At which biaxial strain in the (0001) plane does LiAlO2 (R-3m) have a minimum direct gap of 9.354 eV? We accept a deviation of 0.030 eV. The calculations use G0W0@PBE in VASP. We did not relax the structures with the same method. The relaxation was done before, with PBEsol. The available settings are -0.75, 0, +0.75 and +1.5 %. No other values can be used.

We start at +0.75 %. The result is 9.185 eV.

This is too low. One run does not show which way to go. So we make a second run at +1.5 %. It gives 8.925 eV.

From the last two runs, a straight line points to about +0.26 %. We use 0 %, the nearest available setting. The result is 9.363 eV.

The run at 0 % gives 9.363 eV. This is within the tolerance, so the search ends after three runs.